## Biaxial strain in the (110) plane as a handle on the mean nearest-neighbour distance of GaInCdSe4 (I-4)

The task is to find the biaxial strain in the (110) plane that brings the mean nearest-neighbour distance of GaInCdSe4 (I-4) to 2.4671 Å, within 0.0010 Å, using r2SCAN in VASP 6.6.1. Before guessing, remember that the setting can only be -4.5, -3, -1.5 and 0 %, because those are the runs we are able to do.

First we try 0 %, which gives 2.4856 Å.

With the value too high, and given that stretching a crystal usually moves its atoms apart, the next setting to try is −3 %. It gives 2.4671 Å.

Here the result is inside the tolerance, and the search is done after two runs.